Which of 11 crystals that contain nickel has a density of 11.766 g/cm³, within 0.200 g/cm³? The density is calculated with r2SCAN in VASP 6.6.1 for one candidate at a time. Candidates, with mean atomic mass as already known:

| candidate | structure | mean atomic mass (u) |
|---|---|---|
| NiMo2 | fluorite | 84 |
| NiWMo | P3m1 | 113 |
| InNi2Cu | P-6m2 | 74 |
| NiRu3 | Pmm2 | 90 |
| TiAlCoNi | P4mm | 48 |
| Ni2PdRu2Si10 | R3m | 47 |
| Al3CoNiRu | P-3m1 | 50 |
| TiAlNiRu | P4mm | 59 |
| BeNi | CsCl type | 34 |
| Nb8Ni2SiSb | P422 | 84 |
| Ni3PdIr2Si3 | Amm2 | 83 |

Among crystals that contain nickel, a higher mean atomic mass mostly goes with a higher density, according to earlier results. The search uses this.

The search begins with Al3CoNiRu, which gives 6.855 g/cm³. The value is too low. NiMo2, with a higher mean atomic mass of 84 u, comes next and gives 8.893 g/cm³. That is too low. Next comes a crystal with a higher mean atomic mass: NiWMo, at 113 u. It gives 13.076 g/cm³. Too high. Next is NiRu3, with the lower mean atomic mass of 90 u, giving 11.651 g/cm³. This is the crystal that was sought. The search ends.